For MgS (rock salt), we look for the pressure that brings the volume per atom to 15.3 Å³, within 0.2 Å³. The runs are done with PBE in the unnamed code. Runs can only be done at -2, -1, 0, 0.9, 2.1, 4.5, 9, 15, 22.5 and 30 GPa. Nothing in between is available.

Starting at 0 GPa, the calculation returns 17.9 Å³. So far the result is too high. It is known that pressure lowers the volume per atom. This points to 0.9 GPa as the next setting, and it gives 17.7 Å³. From a linear estimate through the last two points, the target lies near 11.70 GPa. The closest available setting, 9 GPa, yields 16.2 Å³. A straight line through the last two runs reaches the target at about 13.86 GPa. The nearest available setting is 15 GPa, which gives 15.4 Å³. That is close enough to the target of 15.3 Å³, so the search stops here after four runs.